Searching crystals of space group C2 for a target formation energy

Which of 15 crystals of space group C2 has a formation energy of -0.440 eV/atom, within 0.100 eV/atom? We answer this by calculating one candidate at a time with MACE-MPA-0 in MACE. For each candidate, the volume per atom is known from previous calculations, as listed here.

```json
[
  {"candidate": "NaYC2O6", "volume per atom (Å³)": 12.51},
  {"candidate": "MgCdSi2As2P2", "volume per atom (Å³)": 22.84},
  {"candidate": "Lu2Y2S3O3", "volume per atom (Å³)": 20.13},
  {"candidate": "ZrSi3O8", "volume per atom (Å³)": 18.24},
  {"candidate": "Zr2HfTiSi4O16", "volume per atom (Å³)": 9.89},
  {"candidate": "Ga5As3N2", "volume per atom (Å³)": 18.32},
  {"candidate": "SiSnS4", "volume per atom (Å³)": 28.35},
  {"candidate": "Y3Sc3Ta2O14", "volume per atom (Å³)": 12.85},
  {"candidate": "Ti4Ni3Si3Ge2", "volume per atom (Å³)": 14.18},
  {"candidate": "Li2ZnSiSe2S2", "volume per atom (Å³)": 21.17},
  {"candidate": "AlGa2SbAs2", "volume per atom (Å³)": 25.45},
  {"candidate": "Sn9Pb", "volume per atom (Å³)": 28.97},
  {"candidate": "TaNb3Sb4", "volume per atom (Å³)": 21.53},
  {"candidate": "HfSiSn2O8", "volume per atom (Å³)": 21.97},
  {"candidate": "LaYSi2O7", "volume per atom (Å³)": 14.10}
]
```

The choice is guided by earlier results for crystals of space group C2. In those, crystals with a larger volume per atom mostly show a higher formation energy. Run 1: Lu2Y2S3O3, which gives -2.755 eV/atom. That is too low, so a crystal with a larger volume per atom is next: Sn9Pb, with a volume per atom of 28.97 Å³. It gives 0.038 eV/atom. Linear estimate from the last two points: a volume per atom of about 27.46 Å³. The closest remaining candidate is SiSnS4, at 28.35 Å³, and it yields -0.413 eV/atom. Hence this crystal is the one we set out to find, and the search ends.